Target: a shear modulus of 54 GPa, within 3 GPa. Candidates: 10 crystals that contain zinc. I calculate them one by one with rigid-ion Morse, in LAMMPS. Known volumes per atom of the candidates, from earlier calculations:

\begin{tabular}{lrr}
\hline
candidate & structure & volume per atom (Å³) \\
\hline
MgZn3Si2Ge2O12 & P1 & 11.792 \\
ZnSiO3 & Amm2 & 12.661 \\
Zn4SiGe3O12 & R3 & 9.283 \\
Zn5NiO6 & P3m1 & 11.663 \\
Zn2NiO3 & Imm2 & 11.729 \\
Mg4ZnO5 & I4/m & 9.432 \\
Mg3ZnSi2O8 & Pmc2\_1 & 10.482 \\
Li4MgZnSiGeO8 & Pm & 10.618 \\
MgZnAl4O8 & F-43m & 9.356 \\
Mg5Zn2O7 & C2/m & 9.391 \\
\hline
\end{tabular}

I rely on a trend seen in earlier results for crystals that contain zinc: a larger volume per atom usually means a lower shear modulus. First candidate: MgZn3Si2Ge2O12. Result: 38 GPa. That is below the target. Next is Zn5NiO6, with a smaller volume per atom of 11.663 Å³. Result: 38 GPa. Too low a result was obtained, and the next candidate, Li4MgZnSiGeO8, was picked for its smaller volume per atom of 10.618 Å³. Its result is 39 GPa. Below target. The next choice is Mg3ZnSi2O8, with a smaller volume per atom of 10.482 Å³, giving 55 GPa. This is the crystal I was looking for.